Using LDA in ABINIT, the density of states near the Fermi level was calculated for one candidate at a time, to find which of 8 crystals of space group P-6m2 reaches 0.375 states/eV per atom, within 0.010 states/eV per atom. The crystal structures were relaxed beforehand with rev-vdW-DF2, a different method from the one used for the values here. The table below gives the mean atomic mass of each candidate, which is known beforehand.

```
candidate  mean atomic mass (u)
TaCrS4                     60.2
InBN2                      38.4
GeSn2C                     80.5
ZnSiN2                     30.4
ZnGeN2                     41.5
BSbN2                      40.1
TiReS4                     60.4
VMoS4                      45.9
```

Among crystals of space group P-6m2, a higher mean atomic mass has mostly gone with a higher density of states near the Fermi level in earlier results, and the search uses this. The search begins with TiReS4, which gives 0.706 states/eV per atom. Above the target, so the search turns to a lower mean atomic mass. For ZnSiN2, with a mean atomic mass of 30.4 u, the result is 0.379 states/eV per atom. That matches the target of 0.375 states/eV per atom, and the search ends with this crystal.